For ZrHfMo2Si2 (Pmc2_1), the biaxial strain in the (001) plane is to be found at which the strain normal to the plane equals -1.3 % within 0.1 %. Runs are made with PBEsol in VASP. No settings other than -1.6, -0.8, +0.8 and +1.6 % are available for runs.

The initial run is carried out at -1.6 % and gives 1.4 %. The current value being too high, the next setting is taken on the side indicated by the fact that a crystal that is stretched in a plane usually gets thinner across it. At +0.8 %, -0.7 % is found.

A straight line through the last two runs reaches the target at about +1.49 %. The nearest available setting, +1.6 %, gives -1.3 %. The result agrees with the target, -1.3 %, to within the tolerance. The search is therefore stopped.